Searching crystals that contain lead for a target minimum direct gap

We now ask which of 14 crystals that contain lead has a minimum direct gap of 1.48 eV, within 0.07 eV, calculating the minimum direct gap for one candidate at a time with AM05 in Elk 10.4.9. Before these calculations were made, the crystal structures had been relaxed with a different method, PBEsol.

To steer the search we use the mean atomic mass, which is already known for every candidate, as shown in the table below.

```
candidate                  mean atomic mass (u)
ZnPbS2 (Pmmn)                             84.17
MgPbS2 (Pmmn)                             73.91
Pb3SeS2 (Immm)                           127.45
ZnPbTe2 (P-4m2)                          131.94
Ba2TiPbO6 (Fm-3m)                         62.57
Ag2PbAsI (P3m1)                          124.95
ScPbSe2I (I-4m2)                         107.40
CdPbS2 (Pmmn)                             95.93
PbTiO3 (Amm2)                             60.61
PbTiO3 (cubic perovskite)                 60.61
Ca2TiPbO6 (Fm-3m)                         43.12
Cd2PbSe3 (I-4m2)                         111.49
Sr2TiPbO6 (Fm-3m)                         52.63
PbTe (rock salt)                         167.40
```

Our choice is guided by earlier results for crystals that contain lead, in which a higher mean atomic mass mostly went along with a smaller minimum direct gap.

For the first candidate, PbTiO3 (Amm2), the minimum direct gap comes to 2.28 eV. As the last result is too high, we pick ScPbSe2I, whose mean atomic mass of 107.40 u is higher, and find 1.12 eV. By a linear estimate from the last two results, the target should lie at a mean atomic mass of about 92.88 u. The candidate left that comes nearest is CdPbS2, with 95.93 u, and its result is 1.46 eV. The result lies close enough to the target of 1.48 eV, and this crystal is therefore the one sought.